**Finding the strain along [111] under uniaxial stress that gives BaSnO3 (cubic perovskite) a set transverse strain**

For BaSnO3 (cubic perovskite), the strain along [111] under uniaxial stress that gives a transverse strain of 0.132 %, within 0.020 %, is sought with rigid-ion Morse calculations in LAMMPS. Runs can be made at -1, -0.5, +0.5 and +1 % and at no other settings.

A first calculation at -1 % yields 0.244 %. Because a crystal that is stretched in one direction usually shrinks across it, a value that is too high points to +0.5 %. That setting gives -0.118 %. On a straight line through the last two points, the target lies at about -0.54 %. A run at the nearest setting, -0.5 %, gives 0.121 %. The result lies within tolerance, and the search is complete after three runs.

Table of runs, in order of execution:

```
strain (%)  transverse strain (%)
-1                          0.244
0.5                        -0.118
-0.5                        0.121
```